Finding the biaxial strain in the (0001) plane at which BN (P-6m2) reaches a target minimum direct gap

The minimum direct gap of BN (P-6m2) depends on the biaxial strain in the (0001) plane. Using G0W0@PBE in VASP 6.6.1, we search for the setting that brings it to 6.61 eV, within 0.02 eV. Before the present calculations, all structures were relaxed with rev-vdW-DF2. Each run must use one of the following settings: -4.5, -3, -1.5 and 0 %.

Starting at 0 %, the value comes out as 6.12 eV. An extreme setting was tried first. Its result falls short of the target, which leaves settings on one side only. Next: -3 %, with 6.45 eV. From the last two runs, a linear estimate gives about -4.5 %. The next run is made at -4.5 %, the setting closest to it, with the result 6.61 eV. Since this is within the tolerance, the search is complete.